## Control of the mean nearest-neighbour distance of TiRu3O8 (P2/m) by the biaxial strain in the (001) plane

At which biaxial strain in the (001) plane does the mean nearest-neighbour distance of TiRu3O8 (P2/m) reach 1.9336 Å, within 0.0006 Å? PBEsol calculations in the unnamed code answer this. Calculations are available only at the following settings: -3, -2, -1 and 0 %.

At -3 %, the first run yields 1.9323 Å.

The value so far is too low. Since stretching a crystal usually moves its atoms apart, the next run uses -2 %, which gives 1.9351 Å. Between the adjacent settings -3 % and -2 % the result passes through 1.9336 Å, but neither setting gives a value within the tolerance. The best available choice is -3 %, at 1.9323 Å. The target would be reached at about -2.5 % on a straight line between the two results.